The task: find one of 9 crystals that contain germanium whose volume per atom is 23.91 Å³, within 0.40 Å³. We calculate candidates one by one with SevenNet-l3i5 in SevenNet 0.13.0. For all candidates the mean atomic mass is known in advance. Here it is:

| candidate | structure | mean atomic mass (u) |
|---|---|---|
| MgGe3O4 | P2_1/m | 38.27 |
| Si3Ge5 | P3m1 | 55.93 |
| SiGe5N8 | Pm | 35.95 |
| IrOsGe | P4/nmm | 151.69 |
| NiPtSiGe | Pm | 88.62 |
| Ni3PdSi2Ge2 | Pm | 60.49 |
| ZnCu2GeTe4 | Ama2 | 96.94 |
| Ni2PtSi4Ge | P2/m | 62.18 |
| Si3Ge5Sn2 | I-4m2 | 68.48 |

For crystals that contain germanium, earlier results link the two properties: when the mean atomic mass is higher, the volume per atom is mostly larger. We choose candidates with this in mind.

First we calculate MgGe3O4. We get 13.54 Å³.

Below the target. Next comes ZnCu2GeTe4, with a higher mean atomic mass of 96.94 u. It gives 28.33 Å³.

Fit a straight line to the last two results. The target sits at a mean atomic mass of about 79.41 u. NiPtSiGe, with 88.62 u, is the best match left and yields 14.47 Å³.

Compare the remaining candidates with the range from 88.62 u to 96.94 u. The results so far and the search rule put the wanted mean atomic mass inside this range. No untried candidate lies inside it. The search therefore ends without a result. Of the crystals computed, ZnCu2GeTe4 gives the closest value, 28.33 Å³.